# TaVO5 (I4mm): matching a target lattice parameter c by adjusting the pressure

The question here is at which pressure the lattice parameter c of TaVO5 (I4mm) reaches 8.7511 Å, within 0.1000 Å. We answer it with PBEsol calculations in VASP 6.6.1. Runs can be done at 0, 5, 10 and 20 GPa, but not at any setting in between or beyond.

The search begins at 0 GPa, with a result of 9.1602 Å. So far the value is too high. Since pressure usually shortens the lattice parameters, the next setting to try is 10 GPa, which gives 8.6843 Å. This lies within the tolerance, and we stop here after two runs.